Among 13 crystals that contain selenium, I searched for one whose minimum direct gap equals 0.51 eV to within 0.07 eV, using r2SCAN calculations in VASP 6.6.1, one candidate at a time. All calculations used structures that had previously been relaxed with PBE.

The table below gives the known mean atomic mass for every candidate.

```
candidate,mean atomic mass (u)
Cd2PbSeS2 (P3m1),96
SnPb4Se5 (I4/mmm),134
Zn3TeSeS (P3m1),72
MgZn3Se4 (P3m1),67
Cd2SeS (Cm),84
KBiP2Se6 (P2_1),78
Lu4HfSe4O4 (C2/m),97
Sr3CaSe4 (Cmmm),77
In2Se3 (Cc),93
BaAg2SnSe4 (I222),98
NaSbSe2 (P2/c),76
Zn2CdHgSe4 (P3m1),95
Pb2TeSe (P4/mmm),155
```

Earlier results for crystals that contain selenium show that those with a higher mean atomic mass mostly have a smaller minimum direct gap. I used this to guide the choice of the next candidate.

The first candidate is Cd2PbSeS2, whose minimum direct gap comes out as 1.75 eV. Because this is too high, I picked Pb2TeSe next, with a higher mean atomic mass (155 u). The calculation yields 0.50 eV. This crystal is therefore the one I was looking for.